### A target maximum zone-centre phonon frequency without LO shift among crystals that contain hafnium

Goal: a maximum zone-centre phonon frequency without LO shift of 962 cm⁻¹, within 20 cm⁻¹, among 16 crystals that contain hafnium. Method: PET-OMAD-S+D3(BJ) in UPET, applied to one candidate after another. The following table lists the volume per atom of the candidates. All values come from earlier calculations.

```
candidate  structure  volume per atom (Å³)
Hf3Ge3N8        R-3m                11.405
Hf3Si3N8        Imm2                10.835
BaHfS3          P4mm                23.511
HfSi5N8           Pm                11.262
HfSi3C4          R3m                11.440
Hf2SN2         P-3m1                13.599
Hf2SiN4        I-42d                11.899
HfSiGeN4          Pm                12.271
Hf5GeN8           Pm                14.793
Hf2Si3C5        P3m1                12.225
Hf3Si3N8          C2                11.307
HfI2F2          Cmmm                29.345
Hf3Si3N8         P-6                13.147
HfSi7C8           Pm                10.802
HfSiC2        P6_3mc                12.803
Hf2GeN4       P2_1/m                14.201
```

Earlier results on crystals that contain hafnium help here. Where the volume per atom is larger, the maximum zone-centre phonon frequency without LO shift is mostly lower. The next candidate is chosen on this basis.

1. We start with Hf2SiN4. The result is 857 cm⁻¹.
2. The result is too low. Hf3Si3N8 (Imm2) has a smaller volume per atom, namely 10.835 Å³. It comes out at 993 cm⁻¹.
3. Too high. The next choice is HfSi3C4, whose volume per atom is larger, at 11.440 Å³. Its result is 915 cm⁻¹.
4. Below the target, so we move to a smaller volume per atom. HfSi5N8 (11.262 Å³) yields 1104 cm⁻¹.
5. The result is too high. Hf3Ge3N8 has a larger volume per atom, namely 11.405 Å³. It comes out at 807 cm⁻¹.
6. We are below the target. We pick a crystal with a smaller volume per atom. That is Hf3Si3N8 (C2), with 11.307 Å³, and it gives 949 cm⁻¹.

With 949 cm⁻¹, Hf3Si3N8 (C2) reaches the target of 962 cm⁻¹. The search ends after six runs.